Finding the right net spin moment per atom among crystals of space group Pm-3m

This section looks for a crystal among 14 crystals of space group Pm-3m whose net spin moment per atom is 0.8 μB, give or take 0.1 μB. Candidates are calculated one by one with r2SCAN in VASP.

The volume per atom of every candidate is already known from earlier calculations. The table below collects these values.

```
candidate    volume per atom (Å³)
Gd3InN                       23.2
Mn3PdN                       12.8
Hf3CrN4                      11.1
MnAlCo2                      11.5
Mg3FeO4                       9.4
CeB6                         10.0
Fe3NiN                       10.7
Sc3MnS4                      17.6
CdCo3N                       11.2
Co4N                         10.2
Mn4Co8PbSb3                  13.5
Ti3VN4                        9.4
Sm3InN                       25.0
Fe3PdN                       11.4
```

For crystals of space group Pm-3m, a larger volume per atom has mostly gone along with a larger net spin moment per atom in earlier results. That trend guides which candidate to try.

The first candidate is Hf3CrN4, with a net spin moment per atom of 0.4 μB.

The value falls short, so we move to Mn3PdN, with a larger volume per atom of 12.8 Å³, and obtain 2.3 μB.

A straight line through the last two results puts the target at a volume per atom of about 11.5 Å³. Of the remaining candidates, MnAlCo2 (11.5 Å³) comes closest, and it gives 1.2 μB.

A linear estimate through the two most recent results gives a volume per atom of about 11.0 Å³. Of the candidates still available, CdCo3N lies nearest at 11.2 Å³, and its result is 0.8 μB.

That settles it: this is the crystal the search set out to find.